I search for the biaxial strain in the (001) plane that gives Zr3GeO8 (I-42m) a strain normal to the plane of 1.267 % (tolerance 0.100 %), calculating with PBE in Quantum ESPRESSO. The settings available to me are -1.6, -0.8, +0.8 and +1.6 %, and no others.

I start at -0.8 %, which gives 0.605 %.

A crystal that is stretched in a plane usually gets thinner across it. With the current value too low, that points me to -1.6 %, and the run there gives 1.217 %.

That is inside the tolerance, and I need no further runs.